Question: at which biaxial strain in the (100) plane does the density of BaCaMg4P4 (P2/m) reach 2.730 g/cm³, within 0.005 g/cm³? Calculations with MACE-MPA-0 in MACE are used to find out. We can set up runs at 0, +1, +2 and +3 % and at no other setting.

The first setting tried is 0 %, which gives 2.834 g/cm³. Stretching a crystal usually lowers its density. With the value too high, that points to +1 % as the next setting. Result: 2.799 g/cm³. Straight-line estimate: +3.0 %. The run at +3 %, nearest to it, yields 2.730 g/cm³. This meets the target of 2.730 g/cm³. Search ends.

Below are the runs, in the order they were done.

| strain (%) | density (g/cm³) |
|---|---|
| 0 | 2.834 |
| 1 | 2.799 |
| 3 | 2.730 |